We want to find the biaxial strain in the (010) plane that brings the band gap of Ge2TeSe (Pmn2_1) to 0.63 eV, give or take 0.02 eV, using LDA in GPAW. We took structures that had already been relaxed with r2SCAN+rVV10. Runs can be done at -1.2, 0, +1.2 and +2.4 %, but not at any setting in between or beyond.

The search begins at 0 %, with a result of 0.38 eV. We are below the target, and with only one run we cannot say which way to go. Trying +1.2 % gives 0.58 eV. The direction was right, but the step fell short. Continuing to +2.4 % gives 0.64 eV. This lies within the tolerance, and we stop here after three runs.